One at a time, 10 crystals of space group C2/m are examined with PBEsol in VASP to find a crystal whose effective hole mass comes to 0.49 mₑ, within 0.10 mₑ. For each candidate, the band gap is already known from previous calculations:

| candidate | band gap (eV) |
|---|---|
| Mg2ZnHg3O6 | 1.449 |
| Mg3Te2S | 0.346 |
| YSc2InN4 | 0.857 |
| SrCaMg4Sb4 | 0.775 |
| Na3Lu2YS6 | 2.098 |
| Ca6AsP2I3 | 1.435 |
| RbK5Cl6 | 5.042 |
| NbInO4 | 3.540 |
| MoPb2O5 | 2.646 |
| BaZr2O5 | 3.121 |

Previous results for crystals of space group C2/m reveal that the band gap and the effective hole mass tend to rise together, those with a larger band gap mostly having a larger effective hole mass. This helps to narrow the search.

The search starts with MoPb2O5, which gives 2.03 mₑ. Since the value is too high, the next candidate should have a smaller band gap. YSc2InN4, with 0.857 eV, gives 0.53 mₑ. This is the crystal the search was meant to find, and it took two runs to reach it.